For GaAlP2 (P3m1), the density is to reach 3.429 g/cm³, within 0.010 g/cm³. The pressure needed for this is found with r2SCAN calculations in VASP. Runs are available only at 0, 2, 4, 6 and 8 GPa.

The first run, at 2 GPa, gives 3.304 g/cm³. So far the value is too low. It is known that pressure raises the density. The search therefore moves to 6 GPa, which gives 3.431 g/cm³. This is within the tolerance. The search ends here.